Setting the density of Mg2ScTa (Pmm2) by adjusting the biaxial strain in the (001) plane

I search for the biaxial strain in the (001) plane at which the density of Mg2ScTa (Pmm2) comes to 5.753 g/cm³, accepting a deviation of 0.010 g/cm³. Each run is an LDA calculation in SIESTA 5.4.2. Runs are only possible at 0, +0.8, +1.6 and +2.4 %.

I start at 0 %, which gives 5.881 g/cm³. So far the value is too high. From physics, stretching a crystal usually lowers its density. I therefore continue with +0.8 %, and the result is 5.837 g/cm³. From the last two points, a straight line gives roughly +2.33 %. The closest setting I can use is +2.4 %, and it gives 5.725 g/cm³. I choose +1.6 %, which lies between +0.8 % and +2.4 %, because the target lies between their results. This gives 5.783 g/cm³. Between the neighbouring settings +1.6 % and +2.4 % the result passes the target of 5.753 g/cm³, but neither comes close enough. The nearest is +2.4 % at 5.725 g/cm³. Interpolating linearly, I estimate the target would be reached at about +2.01 %.

Here is the full list of runs, kept in the order I ran them.

<table>
<tr><th>strain (%)</th><th>density (g/cm³)</th></tr>
<tr><td>0</td><td>5.881</td></tr>
<tr><td>0.8</td><td>5.837</td></tr>
<tr><td>2.4</td><td>5.725</td></tr>
<tr><td>1.6</td><td>5.783</td></tr>
</table>